## Search among crystals of the Cu3Au type for a given Young's modulus

This search covers 11 crystals of the Cu3Au type. It seeks a Young's modulus of 295.66 GPa (tolerance 10.00 GPa) and calculates it with PET-OMat-S in UPET for one candidate at a time. Earlier calculations give the following mean nearest-neighbour distance for the candidates.

| candidate | mean nearest-neighbour distance (Å) |
|---|---|
| Ru3Mo | 2.72 |
| TiAl3 | 2.81 |
| CoAu3 | 2.86 |
| CoIr3 | 2.68 |
| CuIr3 | 2.71 |
| CoCu3 | 2.54 |
| NbRu3 | 2.76 |
| LaTl3 | 3.47 |
| AlCo3 | 2.53 |
| NiW3 | 2.76 |
| Li3Sc | 3.11 |

Guide for crystals of the Cu3Au type, from earlier results: a larger mean nearest-neighbour distance mostly comes with a lower Young's modulus.

The first candidate is Ru3Mo. Its Young's modulus comes out at 357.27 GPa. Too high. Next comes CoAu3, with a larger mean nearest-neighbour distance of 2.86 Å, giving 58.48 GPa. That is too low, so a crystal with a smaller mean nearest-neighbour distance is next: NbRu3, at 2.76 Å. It gives 298.52 GPa. With this result the search is complete: this crystal meets 295.66 GPa.